Setting biaxial strain in the (100) plane to reach a chosen volume per atom in TaNbSb2 (Imm2)

At which biaxial strain in the (100) plane does the volume per atom of TaNbSb2 (Imm2) reach 20.86 Å³, within 0.03 Å³? This is determined here through PBEsol calculations in GPAW. The runs were restricted to -1.6, -0.8, 0, +0.8 and +1.6 %, and no other settings can be evaluated.

Starting at -1.6 %, the value obtained is 20.34 Å³. At this stage the result is too low. It is known that stretching a crystal usually gives it more volume. The search therefore moves to 0 %, where the value is 20.60 Å³. A linear estimate from the last two results places the target near +1.60 %. At +1.6 %, the closest setting available, the value is 20.86 Å³. The value is sufficiently close to the target of 20.86 Å³, and the search is complete after three runs.